Calculations with PET-OMAD-S in UPET are used to find at which pressure the Poisson's ratio of Pd (fcc) comes to 0.412, within 0.001. Runs could be performed at 0, 2, 4, 6 and 8 GPa and at no other settings.

The first run, at 0 GPa, gives 0.425. With the first run placed at the extreme end of the range and its result too high, the search could only move in one direction. 4 GPa was therefore tried next, giving 0.418. On a straight line through the two latest results, the target falls at about 7.4 GPa, and the run at 8 GPa, the nearest available setting, gives 0.412. Since this is within the tolerance of the target value, the search was complete after three runs.